Search over pressure for a wanted band gap of NaNO3 (R-3c)

Calculations with PBE in GPAW 26.7.0 were used to find the pressure at which NaNO3 (R-3c) has a band gap of 3.200 eV, within 0.006 eV. All structures used here had first been relaxed with r2SCAN. Calculations are restricted to the settings 0, 2.5, 5 and 7.5 GPa, and no others can be run.

A first run was made at 5 GPa and gave 3.165 eV. Too low a value was obtained, and one run does not show which way to go. A second run at 2.5 GPa gave 3.130 eV. A straight line through the last two results gives about 7.5 GPa for the target. The nearest available setting is 7.5 GPa, which gave 3.201 eV. The target of 3.200 eV is met within the tolerance, so no further runs were needed.